Setting the biaxial strain in the (110) plane to get the target minimum direct gap for ZrO2 (I4_1/amd)

The question was what biaxial strain in the (110) plane brings the minimum direct gap of ZrO2 (I4_1/amd) to 3.97 eV, give or take 0.01 eV. I searched for the answer with PBE in FLEUR. The atomic positions and cells were taken from a prior PBEsol relaxation. Of all the settings, only -3, -2, -1 and 0 % are open to me for runs.

The first calculation was at 0 %. It came out at 4.17 eV. The value from my first run was too high, and that run had used the last setting available in that direction. That left one side only, so I tried −2 % and got 4.05 eV.

A straight line through the last two runs reaches the target at about −3.3 %. The nearest setting I could use was −3 %, and it gave 3.97 eV. Close enough to the target, so I stopped here.

Below are all the runs I just described, in the order I made them.

```
strain (%)  minimum direct gap (eV)
0                              4.17
−2                             4.05
−3                             3.97
```